Using optB86b-vdW in VASP, I calculated the band gap for one candidate at a time, to find which of 8 crystals of space group I-42m reaches 3.40 eV within 0.20 eV. The crystal structures had been relaxed beforehand with r2SCAN. Each candidate's mean atomic mass, known in advance, is given below:

| candidate | mean atomic mass (u) |
|---|---|
| Li2HgPbTe4 | 116.51 |
| SrCaHf2O6 | 58.07 |
| BaCaHf2O6 | 63.04 |
| CdCu2SnSe4 | 84.26 |
| Ga3AlAs4 | 66.98 |
| CaHf2PbO6 | 70.03 |
| CdCu2GeTe4 | 102.82 |
| Cu2HgPbTe4 | 130.66 |

In earlier results for crystals of space group I-42m, the mean atomic masses and band gaps mostly move in opposite directions, a higher mean atomic mass going with a smaller band gap. I used this when choosing among the candidates.

The first candidate was SrCaHf2O6, for which the band gap came out as 4.26 eV. That is too high, so I took a crystal with a higher mean atomic mass next: CaHf2PbO6, with a mean atomic mass of 70.03 u. It gave 3.43 eV. The search can stop here, as this crystal matches the target value, 3.40 eV.